## Tuning the transverse strain of CrSi2 (P6_422) by strain along [0001] under uniaxial stress

Calculations with PET-MAD-S 1.6, run in UPET 0.3.1, were set up to find the strain along [0001] under uniaxial stress at which the transverse strain of CrSi2 (P6_422) reached -0.6 %, give or take 0.1 %. Only a fixed set of settings was available for the simulations: -2.4, -1.2, +1.2 and +2.4 %.

A first calculation at +1.2 % yielded -0.3 %.

The value so far was too high. Since a crystal that is stretched in one direction usually shrinks across it, the next run used +2.4 %, which gave -0.6 %.

With that, the target of -0.6 % was met, and the search stopped.